Here the strain along [0001] under uniaxial stress serves as the setting to be tuned. The goal is a mean nearest-neighbour distance of 2.431 Å for Al4GaAs5 (R3m), within 0.001 Å, as calculated with GFN1-xTB in tblite. The available runs cover the settings -1.2, 0, +1.2 and +2.4 %. No other setting can be run.

The initial setting is 0 %. It gives 2.422 Å. The last result was too low. The correction follows from the fact that stretching a crystal usually moves its atoms apart. The next run was made at +2.4 %. This gave 2.434 Å. The runs at 0 % and +2.4 % enclose the target. The intermediate setting +1.2 % gives 2.430 Å. The target was 2.431 Å, and this result lies within the tolerance. The search therefore ends.